Our question is this: which strain along [111] under uniaxial stress brings the uniaxial stress of KH (rock salt) to −0.25 GPa, to within 0.05 GPa? To find out, we run calculations with PBEsol in VASP 6.6.1. We can only run the calculations at the following settings: -2, -1, +1 and +2 %. Values in between are not available.

At +2 %, the first calculation gives 0.51 GPa. So far the value is too high. Here some physics helps: more stretching needs more tensile stress. Following that, we try +1 % and get 0.25 GPa. A straight line through the last two runs reaches the target at about −0.9 %. The nearest setting available is −1 %, and it gives −0.24 GPa. This result is within the tolerance, and we are done after three runs.